Calculations with PBE in VASP were used to determine at which pressure the lattice parameter a of BaCaZr2O6 (P4/mmm) comes to 4.09 Å, within 0.01 Å. Runs are available at 0, 3, 6 and 12 GPa and at no other settings, which means the setting in question can only be one of these.

At 0 GPa, the first value obtained is 4.19 Å. It is known that pressure usually shortens the lattice parameters. With the current value too high, this pointed the search toward 3 GPa, and the run there gave 4.16 Å. From a straight line through the last two runs, the target should be reached at about 10.0 GPa. The next run is therefore made at 12 GPa, the nearest setting available, and gives 4.09 Å. That is close enough to 4.09 Å to fall within the tolerance, and no further runs were needed.